Candidates from 11 films with (10-10) faces are calculated one by one with PBEsol in GPAW until one has a surface energy of 2.8 J/m² within 0.1 J/m². The mean nearest-neighbour distance of each candidate, known from earlier calculations, is listed below.

```
candidate       crystal structure    film  mean nearest-neighbour distance (Å)
ZnSe(10-10)              wurtzite   6.9 Å                                 2.37
CuSn(10-10)             NiAs type  14.2 Å                                 2.56
YAgSi(10-10)                P-62m  18.0 Å                                 2.73
Ti2Ga(10-10)             P6_3/mmc   3.9 Å                                 2.59
SiC(10-10)              NiAs type   7.4 Å                                 1.99
Al3Pt2(10-10)               P-3m1   3.6 Å                                 2.47
Ru2B3(10-10)             P6_3/mmc  10.0 Å                                 2.00
BeS(10-10)               wurtzite   8.9 Å                                 2.04
CsRbCl2(10-10)              P-3m1   4.0 Å                                 3.15
Na3Bi(10-10)             P6_3/mmc  14.0 Å                                 3.04
CsC8(10-10)                P6/mmm  17.2 Å                                 1.62
```

For films with (10-10) faces, earlier results indicate that the surface energy is mostly lower where the mean nearest-neighbour distance is larger. This guides the choice. The search begins with SiC(10-10), with a surface energy of 3.2 J/m². Being too high, the result calls for a larger mean nearest-neighbour distance. BeS(10-10), with 2.04 Å, gives 0.7 J/m². Being too low, the result calls for a smaller mean nearest-neighbour distance. Ru2B3(10-10), with 2.00 Å, gives 2.9 J/m². The search therefore ends here, with this crystal as the one sought.